The task is to find, among 13 crystals of space group Imm2, one with a maximum zone-centre phonon frequency without LO shift of 635.0 cm⁻¹ within 10.0 cm⁻¹. The maximum zone-centre phonon frequency without LO shift is calculated with PET-OMat-S in UPET, candidate by candidate.

The bulk modulus of each candidate is known from earlier calculations:

\begin{tabular}{lr}
\hline
candidate & bulk modulus (GPa) \\
\hline
Ta5NbN6 & 310.3 \\
Al3AsP2 & 77.0 \\
TiWAs2 & 154.6 \\
Hf3VN4 & 261.6 \\
In2AuSb3 & 40.2 \\
HfMoN2 & 282.0 \\
TaNbCrC3 & 267.5 \\
Ta2Nb2VC5 & 291.0 \\
GePb3C2 & 60.0 \\
TiTa2NbO8 & 220.3 \\
ZrHfTi3N5 & 254.1 \\
Al6CoNiRu & 115.6 \\
Si9Sn & 79.0 \\
\hline
\end{tabular}

Earlier results show that for crystals of space group Imm2 the bulk modulus and the maximum zone-centre phonon frequency without LO shift mostly rise together: a higher bulk modulus, a higher maximum zone-centre phonon frequency without LO shift. The choice follows this rule.

Run 1, In2AuSb3: 152.5 cm⁻¹. Since the value is too low, we pick Ta2Nb2VC5, whose bulk modulus is higher at 291.0 GPa. The result is 664.9 cm⁻¹. The last two results, joined by a straight line, point to a bulk modulus near 276.4 GPa. Among those left, HfMoN2 at 282.0 GPa is closest, and it gives 574.7 cm⁻¹. The search has ended without a match. The results so far and the search rule put the wanted bulk modulus between 282.0 GPa and 291.0 GPa, but no untried candidate falls in that range. The closest result came from Ta2Nb2VC5, with 664.9 cm⁻¹.